We search 12 crystals of three elements for a bulk modulus of 48.40 GPa, within 10.00 GPa. Each candidate is calculated in turn with r2SCAN+rVV10 in the unnamed code. Earlier calculations give the mean nearest-neighbour distance of each candidate. The table lists these values.

| candidate | structure | mean nearest-neighbour distance (Å) |
|---|---|---|
| Ti2CN | P4/mmm | 2.1337 |
| Ga2In3P5 | I-4m2 | 2.4443 |
| GeSnTe | P2_1/m | 2.6612 |
| SnPb3Te4 | Pm-3m | 3.2271 |
| Ti4CN3 | Pm-3m | 2.1231 |
| Sn2SeS | Pmc2_1 | 2.6616 |
| Cr2CdS4 | spinel | 2.4269 |
| SnSeS | P3m1 | 2.6298 |
| Cu3AgO2 | R-3m | 1.8846 |
| ZrMoS4 | P-6m2 | 2.4918 |
| Ca2PbO4 | Pbam | 2.2150 |
| SrSb2O6 | P-31m | 2.0525 |

Earlier work on crystals of three elements shows a trend. A larger mean nearest-neighbour distance mostly comes with a lower bulk modulus. The next candidate is chosen with this in mind. The first candidate is Sn2SeS. Its bulk modulus comes out at 31.71 GPa. This lies below the target. We therefore try SnSeS, whose mean nearest-neighbour distance is smaller, at 2.6298 Å. Its result is 33.71 GPa. The result is too low. We turn to a smaller mean nearest-neighbour distance and choose ZrMoS4 (2.4918 Å). It yields 48.81 GPa. ZrMoS4 gives 48.81 GPa, which meets the target of 48.40 GPa.